In this section, 16 crystals that contain zirconium were searched for one with a density of 11.932 g/cm³ to within 0.200 g/cm³. The runs were made one after another with r2SCAN in the unnamed code. The table below lists the mean atomic mass of the candidates, which was known before the search began.

| candidate | structure | mean atomic mass (u) |
|---|---|---|
| Zr2HfN3 | P-3m1 | 67.16 |
| SrCaZrTiO6 | I-4 | 36.28 |
| Y2ZrSiO7 | Cm | 37.19 |
| Sr2ZrSnO6 | Fm-3m | 48.12 |
| SrCaZrTiO6 | P-42c | 36.28 |
| ZrHfNb2O8 | C222 | 48.63 |
| ZrTa2MoSi2 | Fmm2 | 100.87 |
| Zr2HfCN2 | P3m1 | 66.83 |
| ZrTi3Si4Ge4 | C222 | 53.14 |
| Sc3ZrN4 | Pm-3m | 35.27 |
| ZrAu | P4/nmm | 144.10 |
| ZrTiNi2Ge2 | P-4m2 | 66.96 |
| CeZr3O8 | Pm-3m | 45.15 |
| ZrTiN2 | P2/m | 41.78 |
| Zr2WN3 | P-3m1 | 68.05 |
| Zr2WMoO10 | Cm | 44.44 |

The selection was guided by earlier results for crystals that contain zirconium, in which the density was mostly higher where the mean atomic mass was higher.

The search began with ZrHfNb2O8, which gave 5.899 g/cm³. This was too low, so a crystal with a higher mean atomic mass was taken next: ZrAu, whose mean atomic mass was 144.10 u. It gave 12.011 g/cm³. This crystal was therefore the one sought, and the search ended after two runs.